The aim is to find the biaxial strain in the (010) plane at which GaInSbAs (Cm) has a mean nearest-neighbour distance of 2.595 Å to within 0.002 Å, using PBEsol in SIESTA. The settings open to us are limited to 0, +1, +2 and +3 %.

The first run, at 0 %, gives 2.582 Å. Stretching a crystal usually moves its atoms apart, as is well established. With the value too low, the search moves to +2 % and obtains 2.607 Å. The last two points, joined by a straight line, meet the target at about +1.0 %. We used +1 %, the nearest setting, which gives 2.594 Å. That meets the tolerance, and the search finishes after three runs.